Which of 12 crystals that contain oxygen has a shear modulus of 76.0 GPa, within 2.0 GPa? We calculate the shear modulus for one candidate at a time with SevenNet-0+D3(BJ) in SevenNet. Earlier calculations give the volume per atom of each candidate, as listed below.

```
candidate     structure  volume per atom (Å³)
Y3NbO7             Cmcm                13.194
ZnCdSiGeO6           R3                10.354
KNaNb2O6             R3                14.143
ScInCu2O4          C2/m                13.354
HfSiN2O              Cc                15.137
GaInBi2O6         P-6m2                14.549
ZnO         zinc blende                12.147
ZrHfSiGeO8          I-4                10.166
ScGaCu2O4          C2/m                11.972
Mg4SiSnO8         F-43m                10.458
GaInCu2O4          Pmma                12.560
Ca4SbAsO           I4mm                23.538
```

For crystals that contain oxygen, earlier results indicate that the volume per atom and the shear modulus mostly move in opposite directions. The search therefore picks candidates by their volume per atom.

First, we calculate HfSiN2O and obtain 45.7 GPa. This is too low, so the next candidate has a smaller volume per atom: ZrHfSiGeO8, at 10.166 Å³. It gives 91.9 GPa. A linear estimate from the last two results points to a volume per atom near 11.877 Å³. The closest remaining candidate is ScGaCu2O4, at 11.972 Å³, and it yields 41.4 GPa. From a straight line through the two latest points, the target lies at a volume per atom of about 10.735 Å³. Among the rest, Mg4SiSnO8 with 10.458 Å³ is closest. It returns 76.5 GPa. This crystal matches the target of 76.0 GPa, so no further candidate is needed.